### Finding a crystal with the right bulk modulus among crystals that contain boron

Which of 12 crystals that contain boron has a bulk modulus of 143.46 GPa, within 7.00 GPa? We calculate the bulk modulus with PET-OMAD-S in UPET, one candidate at a time. From earlier calculations, we already know the formation energy of each candidate. They are listed here.

```
candidate           formation energy (eV/atom)
Sc6CdB2Sb (P4/mmm)                      −0.475
ScAlGaBP4 (P1)                          −0.381
Ga3In4BSb8 (P3m1)                        0.046
AlIn4BP6 (P3m1)                         −0.069
MoB (I4_1/amd)                          −0.557
Ta4B3 (R3m)                             −0.506
TiV2B6 (R-3m)                           −0.904
AlIn2BAs4 (Cm)                          −0.018
Al5B2As7 (R3m)                          −0.138
Ga5BP2N4 (P3m1)                         −0.406
VMo2B6 (R-3m)                           −0.480
In2B3As5 (Imm2)                          0.139
```

A useful pattern from earlier results: among crystals that contain boron, a higher formation energy mostly comes with a lower bulk modulus. We will use this as a guide.

We start with AlIn4BP6. The calculation gives 72.79 GPa.

Since the value falls short, we look for a lower formation energy. ScAlGaBP4 has −0.381 eV/atom, and its result is 78.42 GPa.

Too low. The next candidate should have a lower formation energy, so we take Ta4B3, at −0.506 eV/atom, and get 220.20 GPa.

From a linear estimate through the last two points, the target lay near a formation energy of −0.438 eV/atom. The nearest candidate left was Ga5BP2N4, with −0.406 eV/atom. Its result was 146.20 GPa.

This is within the tolerance of the target, so this crystal is the one we were looking for.